The task is to find which of 8 films with (100) faces has an ionisation energy of 8.1 eV, within 0.1 eV. The ionisation energy is calculated one candidate at a time with PBEsol in VASP 6.6.1. The table below lists the band gap for each candidate, as known from earlier calculations.

```
candidate        crystal structure                    film  band gap (eV)
SrCaTi2O6(100)               I-42m                  10.8 Å           2.59
AlGaInSb3(100)                Imm2                   4.4 Å           0.91
Ga2In3P5(100)                   C2                   9.0 Å           1.05
Ta3P3S2O13(100)                  –  10 Å, S at the surface           1.43
Zn3SeS2(100)                  Imm2                   5.8 Å           2.17
NaMgF3(100)                   Pnma                  11.0 Å           5.91
Cs5Br4Cl(100)                 I4/m                  22.6 Å           4.07
YSc2InN4(100)               I4/mmm                   4.6 Å           1.19
```

For films with (100) faces, earlier results suggest a trend: the band gap and the ionisation energy tend to rise together, so those with a larger band gap mostly have a higher ionisation energy. This guides which one to pick.

I started with AlGaInSb3(100), which gives 4.8 eV. The result is below the target. I therefore moved to a crystal with a larger band gap, namely NaMgF3(100) (5.91 eV), which gives 8.1 eV. That is close enough to 8.1 eV, so the search stops with this crystal.